### Uniaxial stress of Nb2CN (Imma) as a function of strain along [100] under uniaxial stress

We search for the strain along [100] under uniaxial stress that brings the uniaxial stress of Nb2CN (Imma) to 4.668 GPa ± 0.500 GPa, using PET-OMat-S in UPET 0.3.1. Calculations are available only at -1, -0.5, +0.5 and +1 %.

The search begins at +0.5 %, with a result of 2.598 GPa.
The current value is too low. It is known that more stretching needs more tensile stress. Accordingly, +1 % comes next and yields 4.984 GPa.
With the result this close to 4.668 GPa, within the tolerance, no further runs are needed. The search took two runs.
Between the runs, interpolation gives about +0.934 % for exactly 4.668 GPa.